GFN1-xTB calculations in tblite are used to find the biaxial strain in the (001) plane at which the volume per atom of In8AsP7 (Fmm2) equals 26.578 Å³ to within 0.030 Å³. Runs are available at -1, 0, +1 and +2 % and at no other settings.

Starting at +2 %, we get a result of 27.165 Å³. The value obtained so far is too high. Since stretching a crystal usually gives it more volume, the next run uses 0 %, which gives 26.783 Å³. From the last two results, a linear estimate places the target at roughly -1.1 %. The run at -1 %, the nearest available setting, yields 26.580 Å³. With this result inside the tolerance, we stop after three runs.

Below is a summary of all runs described in this section, in the order in which they were carried out.

| strain (%) | volume per atom (Å³) |
|---|---|
| 2 | 27.165 |
| 0 | 26.783 |
| -1 | 26.580 |